The volume per atom of Na2BrF (Pmmn) should come to 19.747 Å³, within 0.040 Å³. Runs with PBE in GPAW search for the biaxial strain in the (100) plane that gives it. The only available settings are -2.4, -1.6, -0.8 and 0 %.

The search starts at 0 %, which gives 20.265 Å³. The value so far is too high. Since stretching a crystal usually gives it more volume, the next run uses -0.8 %, which gives 20.016 Å³. From the last two runs, a straight line points to about -1.66 %. Running at the nearest setting, -1.6 %, gives 19.772 Å³. The target, 19.747 Å³, is reached within tolerance, so the search ends here after three runs.